## Si2CO6 (C2): the pressure that gives a chosen lattice parameter a

This search looks for the pressure that gives Si2CO6 (C2) a lattice parameter a of 7.304 Å, within 0.010 Å. All runs use LDA in VASP. Calculations can be done for 0, 2, 4, 6 and 8 GPa and for no other settings.

The search starts at 2 GPa, which gives 7.410 Å. The result is too high. From physics, pressure usually shortens the lattice parameters. That points to 4 GPa as the next setting. 4 GPa gives 7.358 Å. The last two points on a straight line give about 6.1 GPa for the target. The run goes to 6 GPa, the nearest option, and gives 7.308 Å. This is within the tolerance. The search ends here.